Screening crystals that contain gallium for a specified band gap

Task: search 11 crystals that contain gallium for a band gap of 2.0 eV within 0.1 eV, running mBJ in VASP for one candidate at a time. Structures: relaxed with PBEsol before the calculations reported here.

Known beforehand is the mean atomic mass of every candidate:

\begin{tabular}{lr}
\hline
candidate & mean atomic mass (u) \\
\hline
GaBP2 (P-4m2) & 36 \\
NbGaO4 (Cmmm) & 38 \\
GaAl3As4 (Pm) & 56 \\
Mg3ScGaO6 (R3m) & 26 \\
GaAgO2 (P6\_3/mmc) & 52 \\
Al3Ga4As7 (P1) & 63 \\
Ti3Ga (P6\_3/mmc) & 53 \\
GaInB2N4 (I-4) & 33 \\
GaIn3N4 (P-43m) & 59 \\
AlGa2InSb4 (Cm) & 96 \\
GaAlSb2 (P-4m2) & 85 \\
\hline
\end{tabular}

Use the trend found earlier for crystals that contain gallium: a higher mean atomic mass mostly means a smaller band gap.

Candidate 1 is Mg3ScGaO6, which gives 4.7 eV. This is too high, so a crystal with a higher mean atomic mass comes next: Al3Ga4As7, with a mean atomic mass of 63 u. It gives 2.0 eV. The search ends here: this crystal is the one sought, after two runs.